Which of 13 crystals of space group I4/mmm has a maximum zone-centre phonon frequency without LO shift of 968.31 cm⁻¹, within 60.00 cm⁻¹? The maximum zone-centre phonon frequency without LO shift is calculated for one candidate at a time with LDA in VASP 6.6.1.

The following table gives the mean nearest-neighbour distance of the candidates, taken from earlier calculations.

| candidate | mean nearest-neighbour distance (Å) |
|---|---|
| NbAl3 | 2.685 |
| Li2CN2 | 1.543 |
| Lu2MgO4 | 1.964 |
| Al4CuW | 2.564 |
| NaMg2Zn2 | 2.782 |
| Hf2Ag | 2.938 |
| Mg5SeS4 | 2.553 |
| Ba2GeO4 | 2.129 |
| SrAl2Ag2 | 2.750 |
| CsRe2P2 | 2.635 |
| KCu2BN2 | 1.830 |
| Ti2Ag | 2.775 |
| SrPd2As2 | 2.669 |

To decide which candidate to try, we use what is known about crystals of space group I4/mmm. Earlier results show that those with a larger mean nearest-neighbour distance mostly have a lower maximum zone-centre phonon frequency without LO shift. Starting with SrAl2Ag2, we obtain 313.81 cm⁻¹. This is too low, so the next candidate should have a smaller mean nearest-neighbour distance. We take Ba2GeO4, whose mean nearest-neighbour distance is 2.129 Å. It gives 533.16 cm⁻¹. The result is below the target. The next choice is a crystal with a smaller mean nearest-neighbour distance: Lu2MgO4, at 1.964 Å. It gives 959.66 cm⁻¹. The result lies within the tolerance around the target, which makes this crystal the answer to the search.